Which of the crystals that contain aluminium has the wanted band gap

Using LDA in the unnamed code, candidates from 11 crystals that contain aluminium are calculated one after the other until one has a band gap within 0.2 eV of 5.6 eV. Previous calculations give these volumes per atom for the candidates.

| candidate | volume per atom (Å³) |
|---|---|
| Sc2AlCo (P4/mmm) | 16.2 |
| Al2CoCu (P4/mmm) | 11.7 |
| ZnAl7 (R-3m) | 15.5 |
| BaTiAl2O6 (R32) | 10.3 |
| Mg3Al4 (C2/m) | 18.1 |
| MgAl2O4 (spinel) | 9.2 |
| Al3Ru2 (I4/mmm) | 13.2 |
| AlN (wurtzite) | 10.2 |
| AlN (zinc blende) | 10.2 |
| GaAlAs2 (Cm) | 22.1 |
| Al2AsP (P-4m2) | 21.1 |

Earlier results for crystals that contain aluminium show that those with a larger volume per atom mostly have a smaller band gap. This guides the choice among the candidates.

Starting with Sc2AlCo, the result is 0.0 eV. Since this falls short, a candidate with a smaller volume per atom is chosen: MgAl2O4 (9.2 Å³), which returns 5.5 eV. Close enough to 5.6 eV. This crystal is the one, found after two runs.